Sought is the one among 11 crystals of space group P2/m whose formation energy equals -0.42 eV/atom within 0.02 eV/atom. Each candidate is calculated in turn with LDA using VASP 6.6.1. The mean atomic mass, already known, is listed for each candidate below.

```
candidate   mean atomic mass (u)
CoNi2RuSi8                    42
CoPd2RuSi8                    50
Bi4Se3S3                     117
NbCrC                         52
Ni3CuPt2                     105
Sb4Te3S3                      97
YScGa2N4                      41
Cu3Pt                         96
NbMo3                         95
CoOsSb4                      123
CrMoSe2C2                     55
```

In earlier results for crystals of space group P2/m, those with a higher mean atomic mass were mostly the ones with a higher formation energy. This is used to pick the next candidate.

A first calculation, for Cu3Pt, yields a formation energy of -0.08 eV/atom.

The next candidate, NbCrC, has a lower mean atomic mass (52 u), as the last result was too high. It gives -0.29 eV/atom.

Too high. Moving to a lower mean atomic mass, the next choice is CoNi2RuSi8 (42 u), which yields -0.49 eV/atom.

Next is CoPd2RuSi8, with a mean atomic mass of 50 u, closest among the remaining candidates to the estimate of 46 u from a straight line through the last two results. It gives -0.41 eV/atom.

The target of -0.42 eV/atom is met within the tolerance by this crystal, and no further candidates are needed.